For MoTeSe (P-6m2), we want the biaxial strain in the (0001) plane that gives a minimum direct gap of 1.438 eV within 0.010 eV. Calculations with HSE06 in VASP 6.6.1 settle this. All calculations start from structures relaxed with rev-vdW-DF2. Runs are possible only at the following settings: 0, +0.75, +1.5 and +2.25 %.

Our first run is at 0 %. It yields 1.531 eV.

Starting from an extreme setting gave a value that is too high. That leaves settings on one side only, and the next run, with +0.75 %, gives 1.442 eV.

The result lies within the tolerance, and the search is done after two runs.